# Search over the isotropic strain for a desired band gap of MoS2 (3R-MoS2 type)

We want to find the isotropic strain at which MoS2 (3R-MoS2 type) has a band gap of 0.73 eV, allowing a tolerance of 0.01 eV. The calculations use PBE+D3(BJ) in the unnamed plane-wave code. The available settings for this search are -2.53, -1.37, -1, -0.45 and 0 %, so the answer has to be taken from these alone.

At 0 %, the starting point, the result is 0.77 eV. Since the value from the first run is too high and that run already used the end of the range, every remaining candidate lies on one side. The next candidate, -1 %, gives 0.70 eV. Based on a linear estimate through the last two runs, the target should lie at about -0.57 %. At -0.45 %, the nearest available setting, the result is 0.74 eV. This lies within the tolerance, which completes the search.

The complete set of runs, in order of execution, is given in the table that follows.

```
strain (%)  band gap (eV)
0                    0.77
-1                   0.70
-0.45                0.74
```